# Among crystals that contain magnesium, a crystal with a given band gap

Which of 11 crystals that contain magnesium has a band gap of 3.6 eV, within 0.1 eV? The band gap is calculated with r2SCAN in VASP 6.6.1 for one candidate at a time.

Each candidate's mean atomic mass is known beforehand and appears in the table below.

```
candidate   structure  mean atomic mass (u)
Mg4Te2SeS        C2/m                  57.9
Mg5SeS4          Imm2                  32.9
Mg2TeS          P-4m2                  52.1
MgZnS2            R3m                  38.5
MgAg2SiTe4        I-4                  97.3
Mg2GaAgSe4     Pmn2_1                  67.8
MgAlInO4          R3m                  32.9
MgS               R3m                  28.2
MgCr2S4        spinel                  36.6
Mg2Zn3CdO6       Pmmm                  37.8
MgZnHgTe3          Cm                 112.2
```

For crystals that contain magnesium, earlier results indicate that the band gap is mostly smaller where the mean atomic mass is higher. The search uses this as a guide.

The search starts with Mg2GaAgSe4, which gives 2.1 eV. Since the result is too low, the next candidate has a lower mean atomic mass. This is MgS, at 28.2 u, and it gives 4.2 eV. Linear estimation from the last two results suggests a mean atomic mass of about 39.5 u. Nearest among those left is MgZnS2, with 38.5 u, which gives 3.0 eV. Next, because the value is too low, comes Mg5SeS4, whose mean atomic mass of 32.9 u is lower. Its result is 3.6 eV. The crystal thus meets the target within the tolerance, and the search ended.